We search 11 nitrogen-doped crystals for one whose maximum gap near the Fermi level equals 1.80 eV within 0.07 eV. Each candidate in turn gets a calculation with PBEsol in Quantum ESPRESSO.

For each candidate, the change in volume per atom is already known from earlier calculations:

```
candidate	crystal structure	defect	change in volume (%)
ScInSi2O7	C2	N-doped, cell of 33 atoms	0.619
HfTiO4	P-42_1m	N-doped, cell of 24 atoms	1.151
MnS	R-3m	N-doped, cell of 28 atoms	-4.978
ScZnGaO4	R3m	N-doped, cell of 28 atoms	0.482
Si4SnC5	Cm	N-doped, cell of 30 atoms	-0.727
Mg2Zn2Se3S	P3m1	N-doped, cell of 32 atoms	-3.300
Ba3Sr3P4O16	C2/m	N-doped, cell of 26 atoms	1.222
Mg2ZnO3	P-3m1	N-doped, +3% biaxial strain in the (0001) plane, cell of 24 atoms	0.414
InCuO2	R-3m	N-doped, cell of 28 atoms	0.302
PbTiO3	Pmm2	N-doped, +0.75% biaxial strain in the (100) plane, cell of 30 atoms	0.508
YTaO4	P2_1	N-doped, cell of 24 atoms	1.123
```

The choice follows a trend from earlier results for nitrogen-doped crystals: those with a larger change in volume per atom mostly have a larger maximum gap near the Fermi level.

Starting with N-doped Ba3Sr3P4O16, we find a maximum gap near the Fermi level of 4.12 eV. Since the value is too high, we choose N-doped Mg2Zn2Se3S, with a smaller change in volume per atom of -3.300 %. The calculation gives 1.80 eV. With 1.80 eV, N-doped Mg2Zn2Se3S meets the target of 1.80 eV, and the search ends after two runs.